A band gap of 3.24 eV, within 0.10 eV, is sought among 8 crystals of three elements, calculating the candidates one by one with mBJ in VASP. Before these calculations, the structures were relaxed with PBEsol.

The candidates and their known mean atomic mass are these:

```
candidate  structure  mean atomic mass (u)
Ce2HfO6        P-3m1                  61.6
Mg2HgO3        P-3m1                  49.5
LiCoO2          R-3m                  24.5
SnSiO4          Pmmm                  35.1
YInO3           P3m1                  50.3
ZnBe3O4         Amm2                  19.6
NaAuSe        P4/nmm                  99.6
MgAl2O4       spinel                  20.3
```

The choice is guided by earlier results for crystals of three elements, in which the band gap is mostly smaller where the mean atomic mass is higher. The calculation for LiCoO2, taken first, yields 3.86 eV. Since the result lies above the target, the next candidate should have a higher mean atomic mass. The choice is SnSiO4 (35.1 u), giving 3.22 eV. This crystal is therefore the one sought, found after two runs.